### Finding the right pressure for a target onset of strong absorption in CaAg2S2 (P-3m1)

Using r2SCAN (shifted to the evGW@r2SCAN gap) in VASP, I looked for the pressure at which the onset of strong absorption of CaAg2S2 (P-3m1) equals 3.919 eV to within 0.020 eV. Only the following settings could be computed: 0, 5, 10 and 20 GPa.

I began with 0 GPa, which gives 3.610 eV. Because I had started at an extreme setting and fallen short, there was only one direction left to go. I moved to 5 GPa and obtained 3.813 eV. The direction was right, the distance too short. At 10 GPa, further on, I get 3.932 eV. This falls within the tolerance, and I stopped there.